The task was to identify which of 12 crystals with the half-Heusler structure has a minimum optical phonon frequency of 110.92 cm⁻¹ within 7.00 cm⁻¹. The minimum optical phonon frequency was computed successively for individual candidates with PET-OMat-S in UPET 0.3.1. The following table gives the bulk modulus of the candidates, taken from earlier calculations.

```
candidate  bulk modulus (GPa)
CuAgPt                    118
VNiSi                     158
ScPtSb                    108
CoPdSi                    168
SrCuSb                     46
FeNiSb                    113
InCuSn                     63
InNiSn                     78
RuWSi                     237
MgMnBi                     41
CoNiSi                    161
VFeP                      205
```

Earlier results for crystals with the half-Heusler structure show that those with a higher bulk modulus mostly have a higher minimum optical phonon frequency. This trend was used to guide the choice among the candidates.

We began with ScPtSb, for which the minimum optical phonon frequency is 146.07 cm⁻¹. As the result exceeds the target, we turned to a crystal with a lower bulk modulus, namely InNiSn (78 GPa), which yields 133.36 cm⁻¹. Since the result is too high, InCuSn, whose bulk modulus is lower at 63 GPa, was calculated next, giving 112.93 cm⁻¹. This crystal thus satisfies the target of 110.92 cm⁻¹ within the tolerance and is the one sought.